Selecting from films with (001) faces by density of states near the Fermi level

The task is to find, among 9 films with (001) faces, one whose density of states near the Fermi level equals 0.779 states/eV per atom within 0.010 states/eV per atom. Calculations with optB86b-vdW in VASP are done one candidate at a time.

Each candidate's mean nearest-neighbour distance is available from earlier calculations. These values appear in the table that follows.

| candidate | crystal structure | film | mean nearest-neighbour distance (Å) |
|---|---|---|---|
| Cd(001) | – | 11 Å, Cd at the surface | 3.1350 |
| Cd3Ag2(001) | – | 11 Å, Ag at the surface | 2.9107 |
| Mn2Cd3(001) | – | 11 Å, Mn at the surface | 2.8634 |
| Cr2MoB3(001) | – | 9 Å, Mo at the surface | 1.9651 |
| NbCr2B3(001) | – | 9 Å, Nb at the surface | 1.9569 |
| Cr2WB3(001) | – | 9 Å, W at the surface | 1.9691 |
| WSi2(001) | I4/mmm | 11.7 Å | 2.5737 |
| CrB(001) | – | 9 Å, Cr at the surface | 1.9443 |
| Zn2Cd3(001) | – | 11 Å, Zn at the surface | 2.9473 |

For films with (001) faces, earlier results indicate that the mean nearest-neighbour distance and the density of states near the Fermi level tend to move in opposite directions. This informs which candidate to try.

The search starts with Cd(001), which gives 0.409 states/eV per atom. Too low. We move to a smaller mean nearest-neighbour distance and select Cr2MoB3(001), with 1.9651 Å. There the value is 0.771 states/eV per atom. The result matches the target of 0.779 states/eV per atom. This crystal is the one sought.